### Matching a wanted density among crystals that contain ruthenium

The task: find among 11 crystals that contain ruthenium one whose density is 8.04 g/cm³, within 0.20 g/cm³. I worked through the candidates one at a time with vdW-DF-cx in SIESTA 5.4.2. For every candidate, the mean atomic mass is already known:

| candidate | structure | mean atomic mass (u) |
|---|---|---|
| Sr2TiRuO6 | P4/mmm | 42.02 |
| Al6Cu2Ru | I4/mmm | 43.34 |
| Ru4Ge3Sn | R3 | 92.61 |
| RuMo | CsCl type | 98.51 |
| RuSi | P2_13 | 64.58 |
| AgRu3Si2 | P6/mmm | 77.88 |
| RuSe2 | Pa-3 | 86.34 |
| Lu4Ag2AuRu | R-3m | 151.71 |
| RuMo | WC type | 98.51 |
| TiRu | CsCl type | 74.47 |
| RuSi2 | fluorite | 52.41 |

To pick the next candidate, I leaned on a pattern seen in earlier results for crystals that contain ruthenium: where the mean atomic mass is higher, the density is mostly higher as well. The search opens with Lu4Ag2AuRu, whose density turns out to be 12.33 g/cm³. The value is too high, so the next candidate has a lower mean atomic mass: RuMo (CsCl type), at 98.51 u, giving 11.07 g/cm³. Since the value is too high, I chose RuSi, with a mean atomic mass of 64.58 u, which is lower. The result is 8.14 g/cm³. That value is what I was looking for, so the search ends with this crystal.